Selection of a crystal by density from crystals of space group P-42m that contain nitrogen

Among 10 crystals of space group P-42m that contain nitrogen, the search looks for a density of 4.98 g/cm³, allowing 0.08 g/cm³. Each candidate is calculated separately with PET-MAD-S 1.6 in UPET 0.3.1.

The candidates and their known mean atomic masses:

| candidate | mean atomic mass (u) |
|---|---|
| Al5Ga2InN8 | 31.3 |
| YTi2AlN4 | 33.5 |
| ScAl5Ga2N8 | 27.0 |
| ScAl2GaN4 | 28.1 |
| AlGa2SbN4 | 43.0 |
| In4AsP2N | 76.3 |
| Y2TiAlN4 | 38.6 |
| YGa6InN8 | 45.9 |
| YScGa2N4 | 41.2 |
| In4AsPN2 | 74.1 |

The search is guided by earlier results for crystals of space group P-42m that contain nitrogen, in which a higher mean atomic mass mostly came with a higher density.

The search starts with YGa6InN8, which gives 6.03 g/cm³. Too high. A crystal with a lower mean atomic mass is chosen, ScAl5Ga2N8 (27.0 u), and gives 4.02 g/cm³. Linear estimate from the last two results: a mean atomic mass of about 36.0 u. The closest remaining candidate is YTi2AlN4, at 33.5 u. Result: 4.30 g/cm³. Below target, so the next candidate is YScGa2N4, with a higher mean atomic mass of 41.2 u. It gives 4.98 g/cm³. The search ends with this crystal.